We searched for the pressure that brought the band gap of ZnSe (zinc blende) to 2.438 eV, to within 0.006 eV, using GLLB-SC calculations in GPAW 26.7.0. All crystal structures had been relaxed beforehand using PBEsol. Only a fixed set of settings was available for the simulations: 0, 0.5, 1 and 1.5 GPa.

The search began at 0 GPa, which gave 2.364 eV. An extreme setting opened the search and produced a value below the target. The next step therefore went the only way left, to 1 GPa, where the result was 2.441 eV.

The value was within the tolerance of the target, which ended the search after two runs. An interpolation between the runs put the exact value of 2.438 eV at about 0.961 GPa.